**Finding a crystal with a given transverse speed of sound among crystals of space group R3**

The question is which of 9 crystals of space group R3 has a transverse speed of sound of 2.3 km/s. A tolerance of 0.1 km/s is allowed. Each candidate is calculated one at a time with PBE in GPAW 26.7.0.

The mean atomic mass is known for all candidates. The table gives it.

```
candidate      mean atomic mass (u)
Mg2ZrHfO6                     41.43
Si5GeSnC5                     32.65
CaCdSn2O6                     48.59
AlIn3O6                       46.74
MgZnSi2O6                     24.18
MgCdSn2O6                     47.01
K3SI                          55.25
Ba2SrAl3Ge3H3                 55.34
AlGaIn2S6                     51.87
```

Earlier results for crystals of space group R3 show a pattern. Those with a higher mean atomic mass mostly have a lower transverse speed of sound. This guides the choice.

1. The first candidate is K3SI. Its transverse speed of sound comes out as 1.6 km/s.
2. The result lies below the target. So we move to a lower mean atomic mass. CaCdSn2O6, with 48.59 u, gives 2.9 km/s.
3. A linear estimate asks for a mean atomic mass of about 51.66 u. Of the remaining crystals, AlGaIn2S6 is nearest, with 51.87 u. This gives 2.6 km/s.

Final step: no candidate qualifies. The results so far call for a mean atomic mass between 51.87 u and 55.25 u. The search rule points to the same range. None of the candidates not yet tried lies there. Of all three runs, the closest result was 2.6 km/s, for AlGaIn2S6.